Screening crystals of space group P6_3/mmc that contain carbon for a given density

The aim is to find, among 12 crystals of space group P6_3/mmc that contain carbon, one whose density equals 3.802 g/cm³ within 0.300 g/cm³. Candidates are calculated one at a time with PBE, using Quantum ESPRESSO 7.5.

Below, each candidate is listed with its known mean atomic mass.

```
candidate  mean atomic mass (u)
Ta2InC                    122.2
Zr2SnC                     78.3
Ti2Al3C4                   25.0
Ti4AlC3                    31.8
C                          12.0
Ti2CS                      35.0
Nb2AlC                     56.2
LiGaC                      29.6
Zr2InC                     77.3
V2InC                      57.2
Hf2InC                    121.0
Ti3AlC2                    32.4
```

Among crystals of space group P6_3/mmc that contain carbon, a higher mean atomic mass mostly goes with a higher density, according to earlier results. The search uses this trend.

The first candidate is Nb2AlC, with a calculated density of 6.374 g/cm³. This is above the target, so a crystal with a lower mean atomic mass is next: LiGaC, with 29.6 u. It gives 3.899 g/cm³. This crystal is therefore the one sought, found after two runs.